**Search among crystals of two elements for a target refractive index**

We searched 12 crystals of two elements for one with a refractive index of 1.53 (within 0.04). Candidates were calculated one after another with PBEsol in Quantum ESPRESSO. All calculations started from structures that had been relaxed with PBE.

Values of band gap for all candidates were available from earlier calculations:

```
candidate	structure	band gap (eV)
AlN	wurtzite	4.0
La2O3	P-3m1	3.8
BeF2	rutile	8.6
BN	wurtzite	5.0
ZrO2	P4_2/nmc	4.0
TiO2	P6_222	3.3
AlP	zinc blende	1.5
ScN	zinc blende	2.4
NaCl	rock salt	4.8
PbF2	fluorite	4.3
Al2O3	R-3	5.6
Li2S	antifluorite	3.2
```

Earlier results for crystals of two elements showed that those with a larger band gap mostly have a lower refractive index. This guided the choice of candidates.

We started with ZrO2, which gave 2.35.

Too high. The next candidate, BeF2, had a larger band gap of 8.6 eV and came out at 1.52.

So this was the crystal in question, found after two runs.